**Al2O3 (C2/m): adjusting pressure to obtain a required lattice parameter a**

The lattice parameter a of Al2O3 (C2/m) is to be brought to 11.55 Å, within 0.02 Å, by adjusting the pressure. All runs use PBEsol in VASP. The admissible settings are limited to 0, 2.5, 5, 7.5 and 10 GPa.

A first calculation is made at 7.5 GPa, with the result 11.60 Å.

At this stage the result is too high. It is known that pressure usually shortens the lattice parameters. The search therefore moves to 10 GPa, where the value is 11.52 Å.

Between 7.5 GPa and 10 GPa, two neighbouring settings, the result passes through the target of 11.55 Å. Neither setting, however, gives a value within the tolerance, so the search finds no match. The nearest value is 11.52 Å, obtained with 10 GPa. Interpolating linearly gives an estimate of about 9.1 GPa for the target.